The aim is to identify which of 12 crystals that contain indium has a mean nearest-neighbour distance of 2.572 Å, within 0.020 Å. The mean nearest-neighbour distance is calculated for one candidate at a time, using MS-B86bl in VASP.

The known values of mean atomic mass for the candidates are given below.

| candidate | structure | mean atomic mass (u) |
|---|---|---|
| AlInSe2 | P4/mmm | 75 |
| In6SbP5 | P3m1 | 80 |
| InAs | zinc blende | 95 |
| In4CoPd | P4/mmm | 104 |
| InAs | rock salt | 95 |
| ZrInNi4 | F-43m | 73 |
| Ga2InAsP2 | I-4m2 | 65 |
| GaInSb2 | P3m1 | 107 |
| AlInSe2 | Pmmn | 75 |
| InAs | wurtzite | 95 |
| Ga2InSb2As | I-4m2 | 95 |
| YInCO | P6_3mc | 58 |

Among crystals that contain indium, a higher mean atomic mass has mostly been found together with a larger mean nearest-neighbour distance in earlier results, and the search is directed accordingly. The first calculation is carried out for Ga2InSb2As and yields a mean nearest-neighbour distance of 2.631 Å. Being above the target, this result points to a crystal with a lower mean atomic mass. AlInSe2 (P4/mmm), whose mean atomic mass is 75 u, gives 2.839 Å. The result for AlInSe2 (P4/mmm) moved away from the target, contrary to the rule of thumb, which shows that the mean atomic mass is not the only factor. The search continues. As the result is too high, a candidate with a lower mean atomic mass is taken next. For YInCO (58 u), the calculation gives 2.244 Å. On a linear estimate from the last two results, the target corresponds to a mean atomic mass of about 67 u. The candidate nearest to this is Ga2InAsP2, at 65 u, and the calculation gives 2.443 Å. From the last two results, a linear estimate indicates a mean atomic mass of approximately 70 u. The next candidate is therefore ZrInNi4 (73 u), with the result 2.565 Å. The value agrees with the target of 2.572 Å within the tolerance, so this crystal is the one being looked for.